**Lu (hcp): adjusting the pressure to reach a set Fermi velocity**

Using FLEUR MaX-R8.1 and LDA, we search for the pressure at which Lu (hcp) reaches a Fermi velocity of 3.439 ×10⁵ m/s within 0.006 ×10⁵ m/s. Before these calculations, all structures were relaxed with a different method, PBEsol. Calculations are available only at the following settings: 0, 0.5, 1 and 1.5 GPa.

A first calculation at 0 GPa returns 3.357 ×10⁵ m/s. Here the first result is too low, and it came from an extreme setting. That leaves settings on one side only. Taking 0.5 GPa next, we obtain 3.399 ×10⁵ m/s.

From a linear estimate based on the last two results, the target lies near 0.98 GPa. At 1 GPa, the closest setting, the result is 3.441 ×10⁵ m/s. This is within the tolerance, so the search ends.